Dependence of the minimum direct gap of B6As (R-3m) on the shear strain between [0001] and [11-20]

The question here is which shear strain between [0001] and [11-20] gives B6As (R-3m) a minimum direct gap of 3.123 eV, within 0.010 eV. It is answered by a series of MS2 calculations in VASP. Calculations are available only at the settings 0, +0.75, +1.5 and +2.25 %.

The first run, at 0 %, gives 3.232 eV. First run: extreme setting, value too high. Only the settings on one side remain, so +1.5 % comes next. Result: 3.093 eV. With the target between the values found at 0 % and +1.5 %, the next setting is +0.75 %, between these two. The result is 3.163 eV. No available setting meets the tolerance. The settings +0.75 % and +1.5 % are neighbours, and the target of 3.123 eV lies between their results, but neither result is close enough. The closer of the two is +1.5 %, with 3.093 eV. A straight line between the two results reaches the target at about +1.18 %.